## Share of S replaced by Se and the mean nearest-neighbour distance of WMoTe2S2 (single layer)

The aim was to find the share of S replaced by Se at which the mean nearest-neighbour distance of WMoTe2S2 (single layer) reached 2.5428 Å, within 0.0020 Å. Each run was a PET-OMat-S calculation in UPET. Only 0, 25, 50, 75 and 100 % were available as settings for the runs.

At 0 %, the first result was 2.5266 Å. Because the first run had already used an extreme setting and its value was too low, the search could only move in one direction. The next run used 50 %, which gave 2.5469 Å.

The target lay between the results at 0 % and 50 %, so the next run was at 25 %, between them. It gave 2.5359 Å. The search closed with no setting inside the tolerance. The results for 25 % and 50 %, two neighbouring settings, lay on either side of 2.5428 Å. Of these, 50 % was closer, giving 2.5469 Å. A linear estimate put the target at roughly 41 %.